For CdPbF4 (P4/mmm), the band gap depends on the strain along [110] under uniaxial stress. The search seeks a band gap of 2.801 eV, within 0.005 eV. The calculations use GPAW with PBEsol. The crystal structures had been relaxed with PBE before these calculations. The possible settings are -1.5, 0, +1.5 and +3 %. Values between them were not calculated.

The search starts at 0 %. This gives 2.772 eV. The value is below the target. The direction is not yet known, so a second run follows at +1.5 %. The result is 2.734 eV. By a linear estimate, the target lies at about -1.1 %. The run is made at -1.5 %, the nearest possible setting. It yields 2.802 eV. The value is within the tolerance of the target, so the search stopped.